Finding the biaxial strain in the (001) plane at which the birefringence of BP (zinc blende) is 0.0547, within 0.0100, took several PBEsol calculations in Quantum ESPRESSO, which I describe below. I should add that I can only run the calculations at -3, -1.5, 0, +1.5 and +3 % and at nothing in between.

At 0 %, the first calculation came out at 0.0000. Since the result was too low and one point alone gives no direction, I added a run at −3 %, which came out at 0.1121. Drawing a straight line through the last two results puts the target at roughly −1.5 %. The closest setting I could use was −1.5 %, and there the result was 0.0560. Since this lies within the tolerance, the search was complete after three runs.